At which share of Sn replaced by Ti does the lattice parameter a of GeSn3O8 (C2/m) reach 9.20 Å, within 0.01 Å? Calculations with rigid-ion Morse in LAMMPS answer this. Runs can only be done at 0, 33.3, 66.7 and 100 %. Nothing in between is available.

The search begins at 66.7 %, with a result of 9.14 Å. The first value lies below the target. Which way to move is not yet known, so a second run follows at 100 %, with 9.07 Å. Joining the last two results by a straight line gives about 38 % for the target. At 33.3 %, the nearest setting, the result is 9.20 Å. This lies within the tolerance, and the search ends.